This search targets a lattice parameter a of 4.346 Å, within 0.002 Å, for CrSi2 (P6_222), varying the pressure. All runs use rSCAN in VASP. Calculations are available only at the following settings: 0, 1.5, 3 and 4.5 GPa.

Run 1 is made at 0 GPa and gives 4.371 Å. It is known that pressure usually shortens the lattice parameters. As the value was too high, the search moved to 3 GPa, and the result was 4.350 Å. The result approached the target without reaching it. The next run, at 4.5 GPa, continues in that direction and gives 4.341 Å. The search ends without a match. The settings 3 GPa and 4.5 GPa are adjacent, and their results bracket the target of 4.346 Å, yet both fall outside the tolerance. The closest result, 4.350 Å, belongs to 3 GPa. A straight line between the two results meets the target at approximately 3.7 GPa.